Matching a wanted minimum direct gap among crystals that contain aluminium

I had 12 crystals that contain aluminium and wanted one with a minimum direct gap of 2.5 eV, give or take 0.3 eV. Using HSE06@PBE in GPAW, I calculated the minimum direct gap for one candidate after another. The geometries were relaxed beforehand, using PBEsol.

The mean atomic mass is already known for all candidates, as listed here:

| candidate | mean atomic mass (u) |
|---|---|
| Al2GaB3N6 (Cm) | 20 |
| Al2GaBN4 (Pm) | 24 |
| LiAlO2 (I4_1/amd) | 16 |
| AlCl2 (Pnna) | 33 |
| AlGa4InAs6 (R3) | 73 |
| GaAl3N4 (Pm-3m) | 26 |
| LaYAl2O6 (P-3m1) | 38 |
| AlGa5Sb6 (P3m1) | 92 |
| CaLiAlF6 (P312) | 21 |
| AlGa2N3 (Cmc2_1) | 35 |
| Al3BN4 (P-43m) | 18 |
| BaHfAl2O6 (P4/mmm) | 47 |

Earlier results offer a useful hint for crystals that contain aluminium. Those with a higher mean atomic mass mostly have a smaller minimum direct gap, so I chose with that in mind.

First up is Al2GaB3N6, with a minimum direct gap of 5.7 eV.

Since the value is too high, I chose BaHfAl2O6, with a mean atomic mass of 47 u, which is higher. The result is 4.4 eV.

A straight line through the last two results puts the target at a mean atomic mass of about 86 u. Of the remaining candidates, AlGa5Sb6 comes nearest (92 u), and it gives 0.7 eV.

By a straight line through the last two points, the target should lie at a mean atomic mass near 70 u. I chose AlGa4InAs6 (73 u) and got 1.1 eV.

So the trail goes cold. The rule behind my search, read together with the values already in hand, points to a mean atomic mass somewhere from 47 u to 73 u. None of the untried crystals has one there. Of everything I computed, AlGa4InAs6 came nearest, with 1.1 eV.